Task: find which of 9 crystals of space group Immm has a mean nearest-neighbour distance of 1.95 Å, within 0.04 Å. Mean nearest-neighbour distance calculated one candidate at a time with PET-OMat-S in UPET.

Known mean atomic mass for all candidates:

```
candidate   mean atomic mass (u)
InBi                       161.9
CaMg3H8                     10.1
Zr2HfTi2N5                  52.7
Pb5SeS4                    124.3
TiVGe2                      61.0
Y2ScN3                      44.1
ZrTi6MoS16                  41.1
Sc2Se3                      65.4
WSn3O8                      55.7
```

The choice of candidates relies on earlier results for crystals of space group Immm, in which a higher mean atomic mass has mostly come with a larger mean nearest-neighbour distance.

First candidate: WSn3O8. Mean nearest-neighbour distance: 2.08 Å. Above target, so lower mean atomic mass next: ZrTi6MoS16, mean atomic mass 41.1 u, gives 2.38 Å. Against the heuristic: ZrTi6MoS16 is further from the target. Mean atomic mass is not all that counts. Continuing. Since the result is too high, we look for a lower mean atomic mass. CaMg3H8 has 10.1 u. Its result is 1.97 Å. This crystal fits. No further candidates checked.